**Determination of the biaxial strain in the (0001) plane at which Li2NbOsO6 (R3) attains a given mean nearest-neighbour distance**

The mean nearest-neighbour distance of Li2NbOsO6 (R3) is to be brought to 1.956 Å, with a tolerance of 0.001 Å, by varying the biaxial strain in the (0001) plane. All values are obtained from PBE calculations in VASP 6.6.1. The settings at which a calculation may be performed are restricted to -2.4, -1.6, -0.8 and 0 %.

At 0 %, the calculation yields 1.973 Å. It is known that stretching a crystal usually moves its atoms apart. With the current value too high, the setting is therefore moved to -1.6 %, and 1.960 Å is obtained. The linear estimate from the last two runs is about -2.09 %. Since -2.4 % is the nearest available setting, it is chosen, and it gives 1.954 Å. No setting meets the tolerance. The neighbouring settings -2.4 % and -1.6 % give results on either side of 1.956 Å, and the nearer of them, from -2.4 %, is 1.954 Å. Linear interpolation between the two places the target at about -2.13 %.